The question was at which pressure the lattice parameter c of ZrHfC2O8 (I-4m2) comes to 5.4622 Å, within 0.0010 Å. We answered it with SevenNet-0 calculations in SevenNet 0.13.0. No setting other than 0, 1.5, 3 and 6 GPa is accessible to the calculations.

At 1.5 GPa, the first calculation gave 5.4666 Å. So far the result is too high. It is known that pressure usually shortens the lattice parameters. The search therefore moves to 6 GPa. There the value is 5.4514 Å. A linear estimate from the last two runs places the target near 2.8 GPa. We used the nearest available setting, 3 GPa, and obtained 5.4615 Å. This meets the tolerance. In total, the search required three runs.

A complete record of the runs, in the order in which they were made, is given in the table below.

```
pressure (GPa)   c (Å)
1.5             5.4666
6               5.4514
3               5.4615
```